Biaxial strain in the (001) plane required for a given mean nearest-neighbour distance of Y3GeN3O2 (Fmm2)

At what biaxial strain in the (001) plane does Y3GeN3O2 (Fmm2) have a mean nearest-neighbour distance of 2.0407 Å, within 0.0005 Å? Calculations with CHGNet 0.3.0 in the chgnet package answer this. Runs exist for -0.75, 0, +0.75 and +1.5 % only.

Starting at +0.75 % yields 2.0438 Å. Given that stretching a crystal usually moves its atoms apart, and that the present result is too high, the search continues with 0 %. The value there is 2.0404 Å. With that, the result lies within the tolerance, and the search stops after two runs.